We want to find the pressure at which the elastic constant C11 of ZnTe (zinc blende) reaches 76.4 GPa, within 0.5 GPa. To answer this, we run calculations with PBEsol in VASP 6.6.1. For this question, the available settings are 0, 0.5, 1, 1.5 and 2 GPa, and we cannot compute any values in between.

We begin with a run at 0 GPa, which gives 71.6 GPa. I start at one end of the range, and the result falls short. This leaves settings on one side only. With 1 GPa, the value becomes 76.4 GPa. This lies within the tolerance of the target, so the search ends after two runs.